**Identifying a crystal with a given substitution energy among gallium-doped crystals**

To determine which of 10 gallium-doped crystals has a substitution energy of -2.016 eV (tolerance 0.100 eV), successive r2SCAN calculations were performed in VASP 6.6.1, one candidate at a time.

For reference, the previously calculated distance to the site's neighbours of each candidate is given in the table.

```
candidate	crystal structure	defect	mean distance to neighbours (Å)
AuPt3	Cmmm	Ga-doped, cell of 32 atoms	2.7688
Cu2HgSiS4	Pmn2_1	Ga-doped, cell of 32 atoms	2.4642
InN	wurtzite	Ga-doped, cell of 36 atoms	1.9912
AlN	wurtzite	Ga-doped, cell of 48 atoms	1.9454
GeSiC2	P-4m2	Ga-doped, cell of 32 atoms	2.0124
Si3Ge	Pmc2_1	Ga-doped, cell of 32 atoms	2.3921
Si3Pb	P-4m2	Ga-doped, cell of 32 atoms	2.4110
In2Pt8As	P4/mmm	Ga-doped, cell of 44 atoms	2.7981
Hf3Si3N8	C2	Ga-doped, cell of 28 atoms	2.0415
TiO2	Fd-3m	Ga-doped, cell of 24 atoms	1.8250
```

Among gallium-doped crystals, earlier results show that a larger distance to the site's neighbours generally goes with a lower substitution energy. This trend guided the choice of candidates.

The search started with Ga-doped Si3Ge, yielding 0.503 eV.

With the result above the target, the search moved to Ga-doped AuPt3, whose distance to the site's neighbours is larger at 2.7688 Å, and obtained -1.985 eV.

As the value lies within the tolerance, this is the crystal sought, found after two runs.